Here we search 13 crystals that contain yttrium for a transverse speed of sound of 3.988 km/s, to within 0.080 km/s. Each candidate is calculated in turn with MACE-MPA-0, using MACE.

Earlier calculations already give the volume per atom of each candidate:

```
candidate                 volume per atom (Å³)
La3Y3TaNbS14 (P1)                         23.9
YMn6Ge5Sn (P-6m2)                         15.3
Y2Si2O7 (P2_1/m)                          13.3
Y2Se2S (P-6m2)                            30.4
Y4InN5 (R-3m)                             14.5
Lu5YAl2N2 (I4/mmm)                        20.3
KYNb2O6 (P4/mmm)                          13.2
YRe2GeC (Cmcm)                            16.2
Y2ScAlO6 (R-3)                            11.7
YAlO3 (cubic perovskite)                  10.2
YIr5 (P6/mmm)                             17.6
YOs4P12 (Im-3)                            15.5
Y2PTe2O (P-3m1)                           21.7
```

In earlier results for crystals that contain yttrium, a lower transverse speed of sound mostly came with a larger volume per atom, so the volume per atom serves as a guide. The search opens with KYNb2O6, and the result is 3.525 km/s. Too low, so the next pick has a smaller volume per atom. That is YAlO3, at 10.2 Å³, and it comes out at 4.905 km/s. Joining the last two results with a straight line suggests a volume per atom near 12.2 Å³. Among those left, Y2ScAlO6 is nearest with 11.7 Å³. It comes out at 3.908 km/s. That is a match, which ends the search after three runs.